What we set out to find was the biaxial strain in the (0001) plane that brought the volume per atom of Si7Sn3 (R3m) to 23.480 Å³ within 0.060 Å³, using r2SCAN calculations in the unnamed plane-wave code. Only the settings -2.4, -1.6, -0.8 and 0 % are admissible for the calculations.

We opened with a run at -1.6 %. It returned 23.659 Å³. Since stretching a crystal usually gives it more volume, and our value was too high, we went to -2.4 % next. It came out at 23.360 Å³. We had bracketed 23.480 Å³ between the neighbouring settings -2.4 % and -1.6 %, but both results missed it by more than the tolerance. -2.4 % was the closer, with 23.360 Å³. If we drew a straight line between the two, it met the target at around -2.08 %.